Finding the right effective hole mass among crystals of space group Pmm2

Among 14 crystals of space group Pmm2, one was sought with an effective hole mass of 1.66 mₑ, within 0.06 mₑ. The PBEsol calculations, run in VASP, took one candidate at a time.

The table below shows the minimum direct gap for every candidate, taken from earlier calculations.

| candidate | minimum direct gap (eV) |
|---|---|
| ZrTi2SnO8 | 2.34 |
| Ga8SbAs6P | 0.31 |
| Zr2GeSnO8 | 0.96 |
| MgHgTeSe | 0.42 |
| AlCuSeS | 1.03 |
| Ta3SbO10 | 1.89 |
| ZrHf3S8 | 0.67 |
| Cd4Te3Se | 0.47 |
| Ba2ScNbO6 | 1.20 |
| HgPb3Te3S | 0.40 |
| Si7Ge5 | 0.39 |
| Zr4SeO7 | 1.16 |
| TaPb2BiO6 | 1.61 |
| Ga5InP6 | 1.37 |

This rule held for crystals of space group Pmm2 in earlier results: those with a larger minimum direct gap mostly had a larger effective hole mass. It shaped the order of the search. The calculation for Zr2GeSnO8, the first candidate, gave 1.26 mₑ. The result fell short, so a crystal with a larger minimum direct gap came next. Ba2ScNbO6, at 1.20 eV, gave 1.64 mₑ. This crystal met the target, and the search ended there.